At which biaxial strain in the (001) plane does the mean nearest-neighbour distance of NaVO2 (C2/m) come to 2.079 Å, within 0.001 Å? This is determined from PBEsol calculations carried out in VASP. Only the settings -1, -0.5, 0, +0.5 and +1 % are accessible to the calculations.

A first calculation at 0 % gives 2.087 Å.

The current value is too high. It is known that stretching a crystal usually moves its atoms apart. The search therefore moves to -1 %, which yields 2.079 Å.

This value meets the target of 2.079 Å within the tolerance, and no further run is needed.